## Tuning the volume per atom of ZnAl2GeO6 (P-6m2) through the pressure

The aim is to find the pressure at which the volume per atom of ZnAl2GeO6 (P-6m2) equals 10.297 Å³ to within 0.020 Å³. I use rev-vdW-DF2 calculations carried out with VASP 6.6.1. For this question I was limited to 0, 1.5, 3 and 4.5 GPa.

A first calculation at 4.5 GPa results in 10.186 Å³. At this point my result was too low. It is known that pressure lowers the volume per atom, so the next setting I chose was 3 GPa, and it yielded 10.298 Å³. This matches the target of 10.297 Å³ within the tolerance, so I stopped the search after two runs. I estimate by interpolation between the runs that 10.297 Å³ exactly is reached at about 3.01 GPa.